The question here is at which pressure the lattice parameter a of ZrTiPb2O6 (Amm2) reaches 4.009 Å, within 0.007 Å, and calculations with PBEsol in VASP 6.6.1 are used to answer it. The search is confined to the settings 0, 5, 10 and 15 GPa, since these are the only ones at which a run can be made.

The search opens with a run at 0 GPa, which gives 4.021 Å. It is known that pressure usually shortens the lattice parameters. With the current value too high, this fixes the side on which the search must continue, and the run with 5 GPa returned 3.988 Å. The search therefore stops here. The target value 4.009 Å lies between the results for the adjacent settings 0 GPa and 5 GPa, but both miss it by more than the tolerance allows. The better of the two is 0 GPa, with 4.021 Å, while a straight line through both results meets the target at approximately 1.8 GPa.